Adjusting the biaxial strain in the (0001) plane to obtain a given density in Ti (hcp)

At which biaxial strain in the (0001) plane does the density of Ti (hcp) come to 4.89 g/cm³, within 0.01 g/cm³? I answered this with calculations using PET-OMAD-S in UPET. Only -3.6, -2.4, -1.2 and 0 % can be used as settings.

A first run at -3.6 % results in 4.96 g/cm³. At this point the result was too high. It is known that stretching a crystal usually lowers its density, so the next run used -1.2 % and gave 4.82 g/cm³. A straight line through the last two runs reaches the target at about -2.4 %. The nearest available setting is -2.4 %, which gives 4.89 g/cm³. This is within the tolerance of the target, so I stopped the search here.